**Solution sheet: biaxial strain in the (001) plane and the volume per atom of K2HfF6 (C2/c)**

For K2HfF6 (C2/c), the volume per atom should be 14.500 Å³, within 0.030 Å³. Which biaxial strain in the (001) plane gives this? PBEsol calculations in Quantum ESPRESSO are used to find out. Runs are possible only at -1, 0, +1 and +2 %.

We begin at 0 % and get 14.123 Å³.

At this point the value is too low. The next setting follows from a known fact: stretching a crystal usually gives it more volume. So we take +2 %. This gives 14.488 Å³.

This is within the tolerance. The search ends.